Setting the density of states near the Fermi level of Ti2N (I4_1/amd) by varying the share of N replaced by C

The task is to find the share of N replaced by C at which Ti2N (I4_1/amd) has a density of states near the Fermi level of 0.462 states/eV per atom, to within 0.010 states/eV per atom. Each run uses PBEsol in VASP 6.6.1. Runs can only be done at 0, 25, 50, 75 and 100 %. Nothing in between is available.

At 25 %, the first calculation yields 0.509 states/eV per atom.
This is too high, and a single run does not show which way to go. A second run at 75 % gives 0.670 states/eV per atom.
The linear estimate from the last two runs puts the target near 10 %. We run at 0 %, the closest setting, and obtain 0.468 states/eV per atom.
This lies within the tolerance, and the search ends.